The pressure is sought at which AlCuAg (P3m1) has a lattice parameter c of 6.46 Å (tolerance 0.01 Å). Runs are done with r2SCAN in the unnamed plane-wave code. Only 0, 3, 6 and 9 GPa are available as settings for the runs.

A first run at 6 GPa gives a value of 6.37 Å. Status: the value is too low. It is known that pressure usually shortens the lattice parameters. Setting 0 GPa lies on the side this indicates, and its result is 6.46 Å. That meets the target of 6.46 Å within the set tolerance, so no further runs are needed.